**Adjustment of strain along [0001] under uniaxial stress to reach a chosen density for AlAgO2 (P6_3/mmc)**

The aim is to find the strain along [0001] under uniaxial stress that brings the density of AlAgO2 (P6_3/mmc) to 6.276 g/cm³ within 0.006 g/cm³, using PET-OMAD-S calculations performed in UPET. The available runs are restricted to the settings 0, +1, +2 and +3 %.

The first run, at 0 %, gives 6.315 g/cm³. The last value was too high. Because stretching a crystal usually lowers its density, the search continued at +2 %, where the value is 6.231 g/cm³. Drawing a straight line through the two most recent results gives about +0.9 % for the target. The run at +1 %, the nearest available setting, gives 6.274 g/cm³. This lies within the tolerance, and the search is complete after three runs.